Here is our question. Which of 10 films that contain arsenic has an electron affinity of 5.1 eV, within 0.1 eV? We calculate the electron affinity for one candidate at a time, using WC in SIESTA 5.4.2. Before these calculations, the structures were relaxed. The method used for that step was PBEsol.

Before we start, let us look at what is known. Earlier calculations provide the band gap of each candidate. The table lists them.

| candidate | crystal structure | film | band gap (eV) |
|---|---|---|---|
| GaAgAsBr(010) | Cc | 8.3 Å | 1.3 |
| InAs(110) | zinc blende | 4.3 Å | 1.6 |
| In2AsP(110) | – | 9 Å, P at the surface | 1.0 |
| In2AsN(110) | – | 9 Å, N at the surface | 0.2 |
| Al5As3P2(100) | I-4m2 | 5.9 Å | 0.2 |
| Ga3Sb2As(100) | Imm2 | 4.2 Å | 1.2 |
| Ga5As4P(11-20) | R3m | 7.9 Å | 1.0 |
| GaAs(11-20) | wurtzite | 4.0 Å | 1.8 |
| MgSiAs2(110) | I-42d | 8.4 Å | 0.9 |
| AlAs(11-20) | wurtzite | 8.0 Å | 1.7 |

Earlier work on films that contain arsenic gives us a hint. If the band gap is larger, the electron affinity is mostly smaller. We follow this hint when choosing. Let us begin with InAs(110). Its electron affinity is 3.5 eV. The result is below what we want. We turn to Al5As3P2(100), which has a smaller band gap of 0.2 eV. Its calculation gives 5.1 eV. That is a match. The crystal meets the target of 5.1 eV, and the search ends after two runs.